Which of 13 crystals that contain silicon has a band gap of 5.6 eV, within 0.2 eV? The band gap is calculated for one candidate at a time, with HSE06 in VASP. Before these calculations, the structures were relaxed with PBE. Each candidate's mean atomic mass is known in advance. It is given below.

| candidate | structure | mean atomic mass (u) |
|---|---|---|
| SiPbO4 | F-43m | 49.88 |
| Si3Sn2Pb3 | Pm | 117.91 |
| Mg2SiSnO6 | R3 | 29.14 |
| TiSiSnO6 | P1 | 32.30 |
| Mg4Ti2SiGeO12 | R3 | 24.28 |
| Si3GeO8 | C2/m | 23.74 |
| Si3N4 | P6_3/m | 20.04 |
| Si2Ge | C2/c | 42.93 |
| ZrSiGe4N8 | C2/m | 37.28 |
| HfSiGeO6 | P2 | 41.69 |
| Si5Sn3 | Pm | 62.07 |
| SiGe2C3 | Cm | 34.90 |
| GeSiC2 | R3m | 31.18 |

Earlier results for crystals that contain silicon help here. In these, the band gap is mostly smaller when the mean atomic mass is higher. The first candidate is GeSiC2. Its band gap comes out as 1.1 eV. The result is below the target. We pick a crystal with a lower mean atomic mass. This is Si3N4, at 20.04 u. It gives 5.7 eV. This is the crystal we were looking for.